In this example we want to find the biaxial strain in the (111) plane at which the maximum zone-centre phonon frequency without LO shift of CdS (zinc blende) comes to 226 cm⁻¹, within 1 cm⁻¹. We answer this with calculations using PBEsol in the unnamed plane-wave code. Only -0.75, 0, +0.75 and +1.5 % are available as settings for the runs, and any answer must be chosen from among them.

To get started, we calculate at 0 % and obtain 233 cm⁻¹.

So far the result is too high. With only one point we do not know which way the setting should move, so a second run at +0.75 % follows, giving 229 cm⁻¹.

The last two runs define a straight line that crosses the target at around +1.31 %. At +1.5 %, the closest setting to that, the result is 226 cm⁻¹.

That result is close enough to the target, 226 cm⁻¹, and the search ends after three runs.